### A crystal with a chosen minimum direct gap among crystals that contain phosphorus

Which of 9 crystals that contain phosphorus has a minimum direct gap of 2.6 eV, within 0.1 eV? Runs with B3LYP in VASP test one candidate at a time. The structures used here come from a relaxation with PBEsol. That step came first. The mean atomic mass is already known for each candidate:

```
candidate,structure,mean atomic mass (u)
Al3InP4,R3m,40
Ga3P2N,P3m1,48
Ba5P4,Pnma,90
AlB3P2N2,R3m,19
Al2SbP,P-4m2,52
SiGeP2O,Cc,36
Al2AsP,R3m,40
BP,wurtzite,21
In2SbP,P-4m2,96
```

Earlier results for crystals that contain phosphorus show a trend. Those with a higher mean atomic mass mostly have a smaller minimum direct gap. This guides the choice of candidates.

The first candidate, Ba5P4, gives 2.3 eV.

Too low. So the next candidate has a lower mean atomic mass. This is Al2SbP, at 52 u. Result: 1.9 eV.

The result for Al2SbP moved away from the target. This goes against the rule of thumb. So the mean atomic mass is not all that counts. The search goes on. Being too low, the result led to the choice of SiGeP2O, a crystal with a lower mean atomic mass of 36 u, which yielded 2.6 eV.

It meets the target of 2.6 eV within the tolerance. The search stops after three runs.